Which of 12 phosphorus-doped crystals has a substitution energy of 1.04 eV within 0.07 eV? The substitution energy is calculated with r2SCAN+D3(BJ) in the unnamed plane-wave code, one candidate at a time. From earlier calculations, the candidates have the following changes in volume per atom.

| candidate | crystal structure | defect | change in volume (%) |
|---|---|---|---|
| TiS3 | P2_1/m | P-doped, cell of 32 atoms | -0.3 |
| Ta2W2TeS7 | P3m1 | P-doped, cell of 36 atoms | -0.1 |
| WMoS4 | P-3m1 | P-doped, cell of 48 atoms | -0.4 |
| WS2 | R3m | P-doped, cell of 36 atoms | -0.9 |
| SnO | P4/nmm | P-doped, cell of 32 atoms | 2.4 |
| In3Te4 | R-3m | P-doped, cell of 28 atoms | -1.2 |
| MoTe4Br | P-1 | P-doped, cell of 24 atoms | -2.0 |
| VSe2 | CdI2 type | P-doped, cell of 27 atoms | -1.5 |
| Bi3Te2S | P-3m1 | P-doped, cell of 36 atoms | -0.7 |
| WMo2SnTe8 | Pm | P-doped, cell of 24 atoms | -1.4 |
| ZrPdSn | half-Heusler | P-doped, cell of 24 atoms | -1.8 |
| TiMo3Te2Se6 | Imm2 | P-doped, cell of 24 atoms | -0.1 |

Since earlier results for phosphorus-doped crystals show that a larger change in volume per atom mostly goes with a higher substitution energy, the choice follows this trend.

The first candidate, P-doped WMoS4, gives 1.94 eV.

This is too high, so a crystal with a smaller change in volume per atom follows: P-doped In3Te4 (-1.2 %), which gives 1.07 eV.

This result is within tolerance of the target, so this is the crystal sought.